Calculations with MACE-MPA-0, run in MACE 0.3.16, can tell us at which strain along [11-20] under uniaxial stress the transverse strain of Sc2AlGaO6 (P-6m2) comes to 0.82 %, within a tolerance of 0.08 %. The calculations can only be carried out at a fixed set of settings, namely -2.4, -1.2, +1.2 and +2.4 %.

We begin at +2.4 %, which gives -0.80 %. The value so far is too low. Since a crystal that is stretched in one direction usually shrinks across it, the next setting to try is -1.2 %, on the side this points to. It gives 0.40 %.

Following a straight line through the latest two runs leads to roughly -2.5 %. At -2.4 %, the closest setting, the value is 0.80 %. That result lies within the tolerance, and the search ends here, after three runs.